Search among crystals that contain tellurium for a chosen shear modulus

The question here is which of 11 crystals that contain tellurium has a shear modulus of 12.98 GPa, within 0.50 GPa. The shear modulus was calculated with PBEsol in VASP, for one candidate at a time.

For each candidate, the volume per atom is already known from earlier calculations, as listed below.

```
candidate,volume per atom (Å³)
Cd3TeSe2 (P-3m1),23.9
Mg6TeSe5 (P31m),27.2
AlAgTe2 (I-42d),29.9
ZnSnTe2 (P4/mmm),27.0
ZnBeHgTe3 (P3m1),28.0
MgCd2Te3 (P3m1),33.9
Zn4Te3S (P-43m),25.6
ZnNiAs2Te2 (Pmn2_1),24.4
MgZnHg2Te4 (Pmm2),32.6
Rb6TeSe2 (Immm),44.5
Cd2TeSe (Pmn2_1),31.1
```

The choice is guided by earlier results for crystals that contain tellurium: those with a larger volume per atom mostly have a lower shear modulus.

A first calculation for Zn4Te3S gives 25.80 GPa. Since the result is too high, we moved to a larger volume per atom and calculated MgZnHg2Te4 (32.6 Å³), obtaining 15.03 GPa. A linear estimate from the last two results places the target near a volume per atom of 33.9 Å³. The closest remaining candidate is MgCd2Te3, at 33.9 Å³, which gives 13.26 GPa. With this result, the crystal is identified after three runs.